The change in volume per atom of BaSrHf2O6 (P4/mmm) was to be brought to -1.49 %, within 0.20 %, by choice of the pressure. The runs used PBE in Quantum ESPRESSO 7.5. The set of settings was fixed in advance at 2.5, 5, 7.5 and 10 GPa, so runs could be made at these values only.

At 5 GPa, the first run gave -2.93 %. The value was too low. With only one run, the direction was unknown, so a second run followed at 2.5 GPa, giving -1.52 %. The value lay within the tolerance, which ended the search.